Calculations with PBE in SIESTA are made one candidate at a time to find which of 11 crystals that contain zinc has an effective electron mass of 0.267 mₑ, within 0.010 mₑ. The crystal structures had been relaxed beforehand with LDA. The table lists the minimum direct gap of the candidates, as obtained in earlier calculations.

| candidate | structure | minimum direct gap (eV) |
|---|---|---|
| Zn2CdHg2Te5 | Cm | 0.57 |
| ZnCd6S7 | I-4m2 | 1.51 |
| Zn5CdHg2Se8 | Pm | 0.67 |
| Mg3Zn2O5 | C2/m | 3.24 |
| Zn5CdHg2Te8 | Pm | 0.83 |
| Zn5Hg3S8 | Pm | 1.12 |
| Zn5CdHg2S8 | Pm | 1.35 |
| ZnPbS2 | R3m | 1.55 |
| Mg7ZnO8 | Cmmm | 4.41 |
| ScZnAlO4 | R3m | 3.57 |
| MgZnO2 | P3m1 | 1.82 |

In earlier results for crystals that contain zinc, the effective electron mass is mostly larger when the minimum direct gap is larger. This relation is used to select the next candidate. Candidate 1 is Mg3Zn2O5, and the result is 0.297 mₑ. The value lies above the target, so MgZnO2, whose minimum direct gap is smaller at 1.82 eV, is calculated next. It gives 0.273 mₑ. The result agrees with the target of 0.267 mₑ within the tolerance. The search ends with this crystal.